## A target band gap among crystals of three elements

The task: find one of 8 crystals of three elements whose band gap is 0.9 eV, within 0.1 eV. We calculate candidates one by one with PBE+D3 in GPAW. Before these calculations we relax all structures with PBE. The mean atomic mass needs no new calculation. The table shows it for each candidate.

```
candidate         mean atomic mass (u)
AlIn6Sb7 (Cm)                   112.02
LiAg3Cl4 (P-43m)                 59.04
MgCdSe2 (P3m1)                   73.66
Ag2BrF (Pmmn)                    78.66
MgSiP2 (I-42d)                   28.58
In3P2N (P3m1)                    70.07
Al2SbAs (R3m)                    62.66
Ge2N2O (Cmc2_1)                  37.85
```

Among crystals of three elements, a higher mean atomic mass mostly goes with a smaller band gap, as earlier results show. This guides our next pick.

1. First we calculate In3P2N. We get 0.0 eV.
2. Below the target. Next comes Ge2N2O, with a lower mean atomic mass of 37.85 u. It gives 2.6 eV.
3. A straight line through the two latest results points to a mean atomic mass near 58.92 u. The remaining candidate closest to this is LiAg3Cl4 (59.04 u). The calculation yields 1.9 eV.
4. The result lies above the target. The next candidate needs a higher mean atomic mass. We take Al2SbAs (62.66 u) and get 0.4 eV.

The search ends here without a match. The results so far and the search rule place the wanted mean atomic mass between 59.04 u and 62.66 u. No untried candidate falls in that range. The closest result is that of Al2SbAs, with 0.4 eV.